The question here is at which biaxial strain in the (11-20) plane the minimum direct gap of LuH3O3 (P6_3) reaches 3.663 eV, within 0.010 eV. We answer it with PBEsol calculations in VASP 6.6.1. The available settings are limited to -3, -1.5, 0, +1.5 and +3 %.

Our first try is at 0 %, which gives 3.792 eV.

Too high so far. To see which way the value moves, we make a second run at −3 %, which gives 3.913 eV.

A linear estimate from the last two runs points to about +3.2 %. The nearest setting we can use is +3 %, and it gives 3.668 eV.

The result falls within the tolerance, so the search is finished after three runs.